# Finding the thickness of a film with (100) faces that gives GeO2 (rutile) a chosen band gap

For GeO2 (rutile), we look for the thickness of a film with (100) faces that gives a band gap of 2.905 eV (within 0.010 eV). Calculations with r2SCAN in the unnamed code will tell us. We can only run the calculation at a fixed set of settings. These are 6.6, 8.9, 11.1 and 13.3 Å.

The first run is at 13.3 Å. It gives 2.827 eV. The first run sat at the edge of the available settings. Its result was too low, so every remaining candidate lies on one side. We try 11.1 Å and get 2.904 eV. That meets the tolerance. No further runs are needed.